# Looking through crystals that contain gallium for the right minimum direct gap

Here the task was to find, among 10 crystals that contain gallium, a crystal with a minimum direct gap of 0.69 eV (tolerance 0.02 eV). We worked through them one by one with optB86b-vdW calculations in VASP 6.6.1. The structures we used had already been relaxed with PBE+D3(BJ), a different method from the one used here.

For every candidate the mean atomic mass was on hand from the start, listed in the table below.

```
candidate,structure,mean atomic mass (u)
Ga3InSe4,P3m1,80.0
Ga3InSe2S2,P3m1,68.3
GaInSe2,Cm,85.6
Ga2TeSe,R3m,86.5
GaIn3TeSe3,Cm,97.3
GaInSe2,P3m1,85.6
Ga8Te3Se3S2,Cm,77.6
Ga4Se3S,P3m1,68.5
Ga3InSe3S,P3m1,74.1
GaInTeSe,Cm,97.8
```

We relied on a trend from earlier results for crystals that contain gallium: a higher mean atomic mass mostly came with a smaller minimum direct gap.

First up was GaIn3TeSe3. Its minimum direct gap was 0.23 eV. The value was too low. Next came Ga8Te3Se3S2, a crystal with a lower mean atomic mass (77.6 u), and it gave 0.59 eV. A straight line through the last two results put the target at a mean atomic mass of about 72.1 u. Of the crystals left, Ga3InSe3S came nearest, with 74.1 u, and it gave 0.68 eV. That matched the target of 0.69 eV, and the search ended after three runs.